At what biaxial strain in the (001) plane does the strain normal to the plane of LiH (rock salt) reach -0.25 %, to within 0.05 %? Calculations with PBEsol in Quantum ESPRESSO answer the question. Only certain settings are open to the calculations here, namely -2, -1, +1 and +2 %.

A first calculation at -2 % comes out at 0.45 %. So far the value is too high. Since a crystal that is stretched in a plane usually gets thinner across it, the next setting to try is +1 %, which gives -0.23 %. This falls within the tolerance of the target, and the search ends after two runs.